We seek the thickness of a film with (11-20) faces at which LiGaO2 (R-3m) has a mean nearest-neighbour distance of 1.9366 Å. A deviation of 0.0020 Å is accepted. The mean nearest-neighbour distance is calculated with MACE-MPA-0, using MACE. Calculations are available only at the following settings: 4.4, 5.8, 7.3 and 8.7 Å.

The first setting is 8.7 Å. It gives 1.9693 Å. The value from the first run is too high. That run used the outermost setting, so nothing lies further in that direction. We therefore turn to 7.3 Å, and obtain 1.9598 Å. The value approached the target without reaching it. We therefore go on to 4.4 Å, which yields 1.9218 Å. Between 4.4 Å and 7.3 Å the value must pass the target. The setting 5.8 Å lies in that interval. It gives 1.9359 Å. The result is close enough to 1.9366 Å. The search is complete after four runs.